For Re3S4Cl (P-1), I determine with PBE+D3(BJ) calculations in VASP the biaxial strain in the (001) plane at which the density comes to 7.728 g/cm³ within 0.030 g/cm³. The settings available to me were -3, -1.5, 0, +1.5 and +3 %, and I have no results in between.

I begin at 0 %, where I find 7.442 g/cm³. At this point my result was too low. It is known that stretching a crystal usually lowers its density, so the next setting I chose was -1.5 %, and it yielded 7.575 g/cm³. A linear estimate from the last two points gives about -3.2 %. I therefore run at -3 %, the nearest available setting, and get 7.713 g/cm³. The result agrees with 7.728 g/cm³ within the tolerance, which concluded the search. In total I made three runs.